**Searching among crystals that contain carbon for a wanted volume per atom**

Among 11 crystals that contain carbon, I searched for the one whose volume per atom is 15.32 Å³, with a tolerance of 0.20 Å³. I calculated the volume per atom for each candidate in turn using PET-OMAD-S+D3(BJ) in UPET. The table below lists the mean atomic mass of each candidate, which was already known.

```
candidate	mean atomic mass (u)
Al4C3 (R-3m)	20.57
GeSn5C6 (P31m)	61.52
TiSi3C4 (P3m1)	22.52
ZrSi4C5 (R3m)	26.36
HfSi7C8 (Pm)	29.45
Si5SnC6 (Cm)	27.60
SnC (zinc blende)	65.36
ZnCdC2O6 (R-3)	29.78
HfSnC2 (Cm)	80.31
SnH20Se2C8Cl4 (P2_1/c)	15.28
H3C8N2O2 (P2_1)	10.61
```

Earlier results for crystals that contain carbon show that those with a higher mean atomic mass mostly have a larger volume per atom. I used this to guide my choice.

1. I started with HfSi7C8, which gave 10.80 Å³.
2. Since the result was below the target, I moved to a higher mean atomic mass and tried HfSnC2 (80.31 u), which gave 15.41 Å³.

This crystal is the one I was looking for, so the search ended there.